Among 9 crystals of three elements, we look for one with a Debye temperature of 248.79 K, to within 10.00 K. Each candidate is calculated in turn, with PET-OMat-S in UPET 0.3.1. Here is the mean nearest-neighbour distance for each candidate, taken from earlier calculations.

\begin{tabular}{lr}
\hline
candidate & mean nearest-neighbour distance (Å) \\
\hline
Ag2PdSn (P3m1) & 2.8031 \\
ScTaO4 (I4\_1md) & 1.9964 \\
ZnAg2Au (Pmm2) & 2.8484 \\
Al3Ga4Sb7 (R3m) & 2.6917 \\
ZnHg3Se4 (P-43m) & 2.5844 \\
Ti2CuMo (Heusler) & 2.6964 \\
In3As2P (Imm2) & 2.6170 \\
Zn3BeS4 (P-43m) & 2.2262 \\
Pd4Si3Ge (P2\_1) & 2.4611 \\
\hline
\end{tabular}

We can use a trend from earlier results. For crystals of three elements, the Debye temperature is mostly lower where the mean nearest-neighbour distance is larger. Our first calculation, for Pd4Si3Ge, gives 328.19 K. Above the target, so we choose In3As2P, whose mean nearest-neighbour distance of 2.6170 Å is larger, and obtain 252.72 K. So this is the crystal we wanted, and the search ends here.